**Finding the biaxial strain in the (110) plane at which AlAs (zinc blende) reaches a chosen density**

The task is to find the biaxial strain in the (110) plane at which AlAs (zinc blende) has a density of 3.709 g/cm³, to within 0.006 g/cm³, using calculations with r2SCAN+D3(BJ) in VASP. The calculations in this exercise can only be run at the following settings: -0.75, 0, +0.75 and +1.5 %.

We begin with a run at 0 %, which gives 3.751 g/cm³. Since the value is too high and stretching a crystal usually lowers its density, there is no need to test settings on the other side. The next run, at +1.5 %, produces 3.671 g/cm³. A straight line through the last two runs reaches the target at about +0.79 %. The nearest available setting is +0.75 %, and it gives 3.711 g/cm³. This meets the target of 3.709 g/cm³ within the tolerance, and the search is complete.

Here are all the runs from this section, listed in the order they were carried out.

\begin{tabular}{lr}
\hline
strain (\%) & density (g/cm³) \\
\hline
0 & 3.751 \\
1.5 & 3.671 \\
0.75 & 3.711 \\
\hline
\end{tabular}